The question here is at which pressure the change in volume per atom of GaInCu2S4 (I-42m) reaches -3.560 %, within 0.200 %. We answer it with PET-OMAD-S calculations in UPET. The calculations are restricted to the following settings: 1.5, 3, 4.5 and 6 GPa.

We begin at 6 GPa, which yields -6.307 %. Since the value from the first run is too low and that run already used the end of the range, every remaining candidate lies on one side. The next candidate, 4.5 GPa, gives -4.937 %. Based on a linear estimate through the last two runs, the target should lie at about 3.0 GPa. At 3 GPa, the nearest available setting, the result is -3.450 %. This is within the tolerance, and the search ends with three runs in total.